Calculations with PBE in VASP were used to find the share of S replaced by O that brings the lattice parameter c of NaBiS2 (I4_1/amd) to 11.838 Å within 0.070 Å. Within this data set, the setting takes the values 0, 25, 50 and 100 % only.

The search starts at 25 %, with a result of 11.543 Å. Too low. With only one run, the direction is unknown, so 100 % was tried next. The result is 10.484 Å. A linear estimate based on the last two runs gives about 4 %. Of the available settings, 0 % is closest. It yields 11.831 Å. This meets the target within the tolerance, so the search terminates.